# Screening single layers by effective hole mass

The question is which of 13 single layers has an effective hole mass of 1.215 mₑ, within 0.100 mₑ. We calculate the effective hole mass one candidate at a time, with PBEsol in VASP. For each candidate the band gap is known from earlier calculations, and the values are as follows.

| candidate | band gap (eV) |
|---|---|
| AgBiAs2Se6 | 0.70 |
| AlGaO3 | 1.52 |
| In4TeSe2S | 1.29 |
| Sn3Te2Se2S2 | 0.47 |
| PH6CF | 4.15 |
| Mo2Te2SeS | 1.27 |
| SnBi2Te4 | 0.70 |
| Mn2AsPO6 | 0.97 |
| AlCl3 | 5.58 |
| HfO2 | 4.93 |
| ScBCO | 0.39 |
| Ga3P3H2 | 1.33 |
| YTe2I2 | 1.02 |

We are guided by earlier results for single layers, in which those with a larger band gap mostly show a larger effective hole mass.

For Mo2Te2SeS, the first candidate, the effective hole mass is 1.813 mₑ.

Too high. The next candidate, Sn3Te2Se2S2, has a smaller band gap of 0.47 eV and gives 0.422 mₑ.

From a linear estimate based on the last two results, the target lies at a band gap of about 0.93 eV. The nearest remaining candidate, Mn2AsPO6 with 0.97 eV, gives 1.239 mₑ.

This crystal satisfies the requirement, and we can stop after three runs.